This page tracks a search among 11 films that contain niobium. The goal is a surface energy of 0.862 J/m², give or take 0.070 J/m². Candidates are calculated one by one with SevenNet-0 in SevenNet 0.13.0.

For each candidate, the mean nearest-neighbour distance is known from earlier calculations. The table lists these values.

```
candidate	crystal structure	film	mean nearest-neighbour distance (Å)
Ba2LaNbO6(010)	C2/m	9.2 Å	2.1900
TaNbAsP(100)	Imm2	8.3 Å	2.5230
NbBO4(110)	I4_1/amd	4.4 Å	1.5866
TaNb3V2C6(100)	C2/m	9.2 Å	2.1010
NbFeO4(010)	Cmmm	6.7 Å	1.9684
TaNbP2(010)	Pmm2	11.6 Å	2.4990
Ba2YNbO6(110)	Fm-3m	6.0 Å	2.1391
NbMo(100)	Cmmm	8.0 Å	2.7126
NbC(001)	rock salt	13.3 Å	2.1542
NbPd3(100)	I4/mmm	3.9 Å	2.6556
Li2TaNbO6(11-20)	R-3	10.4 Å	1.9158
```

The choice is guided by earlier results for films that contain niobium. They show that a larger mean nearest-neighbour distance mostly comes with a higher surface energy. The first candidate is TaNb3V2C6(100). Its surface energy comes out as 2.618 J/m². Above target. The next choice is Li2TaNbO6(11-20), with a smaller mean nearest-neighbour distance of 1.9158 Å. Its result is 0.814 J/m². This crystal matches the target within the tolerance. The search is done.